# Setting the band gap of Ti3SnO8 (C2/m) through the biaxial strain in the (001) plane

The aim here is to find the biaxial strain in the (001) plane at which Ti3SnO8 (C2/m) has a band gap of 1.685 eV, within 0.006 eV, using PBEsol calculations in GPAW 26.7.0. The geometries used here were obtained from an earlier relaxation with LDA. The permitted settings are fixed at -1.2, 0, +1.2 and +2.4 %, and no other values can be requested.

A first calculation at 0 % returns 1.736 eV. The result exceeds the target. To establish the direction, a further run is made at +1.2 %, returning 1.706 eV. Drawing a straight line through the two most recent points suggests about +2.0 %. The closest setting that can be used is +2.4 %, yielding 1.687 eV. The value of 1.687 eV at +2.4 % is within tolerance, so the search is complete after three runs.